The task is to find, among 10 crystals of three elements, a crystal whose volume per atom is 12.758 Å³ within 0.500 Å³. We use MACE-MPA-0+D3(BJ) in MACE and calculate one candidate after the other. Before starting, here is the mean atomic mass of every candidate:

<table>
<tr><th>candidate</th><th>mean atomic mass (u)</th></tr>
<tr><td>LaLuS3 (P2_1/m)</td><td>82</td></tr>
<tr><td>ZrHfS4 (C2/m)</td><td>66</td></tr>
<tr><td>VOF (R-3)</td><td>29</td></tr>
<tr><td>Zn4Se3S (Amm2)</td><td>66</td></tr>
<tr><td>Y3Sc4N7 (R-3m)</td><td>39</td></tr>
<tr><td>SnSeS (P1)</td><td>77</td></tr>
<tr><td>Al5InN6 (P3m1)</td><td>28</td></tr>
<tr><td>AlGa5N6 (R3)</td><td>38</td></tr>
<tr><td>GaInS3 (R3c)</td><td>56</td></tr>
<tr><td>GaAl3N4 (Pm-3m)</td><td>26</td></tr>
</table>

Earlier results tell us something useful here: among crystals of three elements, the volume per atom is mostly larger when the mean atomic mass is higher. The choice of candidates follows this trend.

1. The first candidate is Zn4Se3S, and its volume per atom comes out as 21.962 Å³.
2. That is too high, so the next candidate should have a lower mean atomic mass: Y3Sc4N7, with 39 u. It gives 12.631 Å³.

We are within the tolerance now, so the search stops here with this crystal after two runs.